Using r2SCAN+SOC in the unnamed code, we calculate the density of states near the Fermi level of 11 crystals of space group I4/mmm that contain tungsten one at a time until one reaches 1.17 states/eV per atom, within 0.03 states/eV per atom. Below we list the mean atomic mass of the candidates, known beforehand.

| candidate | mean atomic mass (u) |
|---|---|
| VW2 | 140 |
| WGe2 | 110 |
| TiW2N3 | 76 |
| W3Si4 | 95 |
| TaW5Mo2 | 162 |
| Ti3WC4 | 47 |
| W2MoN3 | 84 |
| Ta8W | 181 |
| W3As4 | 122 |
| Ti2TaW5 | 149 |
| Nb2W | 123 |

Among crystals of space group I4/mmm that contain tungsten, a higher mean atomic mass mostly goes with a higher density of states near the Fermi level, according to earlier results. This guides our next pick.

For WGe2, our first candidate, the density of states near the Fermi level is 0.22 states/eV per atom. The result falls short, so we pick Ta8W, whose mean atomic mass is higher at 181 u. We obtain 1.16 states/eV per atom. This crystal meets the requirement, and we end the search.